We are looking for a crystal among 15 crystals of space group R3m whose elastic constant C33 is 122.5 GPa to within 7.0 GPa. The elastic constant C33 is calculated for one candidate after another, using MACE-MPA-0+D3(BJ) in MACE.

Earlier calculations already give the mean nearest-neighbour distance of each candidate, as listed in the following table.

| candidate | mean nearest-neighbour distance (Å) |
|---|---|
| MgZn3CdS5 | 2.3584 |
| Y2AlInN4 | 2.2790 |
| Bi3Sb5 | 2.9546 |
| MgCd4Te2Se3 | 2.6890 |
| BeSnAs2 | 2.3729 |
| MnBi2Te2Se2 | 2.8597 |
| Ga2In2Sb3As | 2.6588 |
| BiSbSe3 | 2.8646 |
| Ga2In2Bi3As | 2.7117 |
| NiIBr | 2.6037 |
| Li4GaIn3Se8 | 2.4580 |
| Zn3CdO4 | 2.0042 |
| In3TlCdAs4Se | 2.6407 |
| In5Sb2As3 | 2.6852 |
| As4Te3S3 | 2.7029 |

To choose among the candidates, we relied on a trend seen in earlier results for crystals of space group R3m: a larger mean nearest-neighbour distance mostly goes with a lower elastic constant C33.

The first candidate is In3TlCdAs4Se, and its elastic constant C33 comes out as 88.4 GPa.

We need to bring the value up, so the next crystal should have a smaller mean nearest-neighbour distance. We pick NiIBr (2.6037 Å) and get 26.4 GPa.

Against the rule of thumb, NiIBr takes us further from the target. The mean nearest-neighbour distance is clearly not the whole story, but the search goes on. Since we are below the target, we look for a smaller mean nearest-neighbour distance. For MgZn3CdS5 it is 2.3584 Å, and the result is 125.5 GPa.

This is the crystal we were looking for, so the search ends here after three runs.